Share of In replaced by Sc as a control on the band gap of GaIn3O6 (R3)

We want the band gap of GaIn3O6 (R3) at 6.08 eV, within 0.20 eV. Calculations with HSE06 in VASP tell us which share of In replaced by Sc achieves this. The calculations start from crystal structures that PBEsol has already relaxed. We treat the settings as a discrete list: 0, 33.3, 66.7 and 100 %. A run at any value outside this list is not possible.

Our first setting is 0 %. It gives 2.97 eV. Our first choice is the setting at one end of the range, and the result is too low. Only one side is left to search. We continue with 66.7 %, which gives 4.91 eV. The value approaches the target but does not reach it. At 100 %, further along, we get 6.20 eV. With this value inside the tolerance, the search is complete after three runs.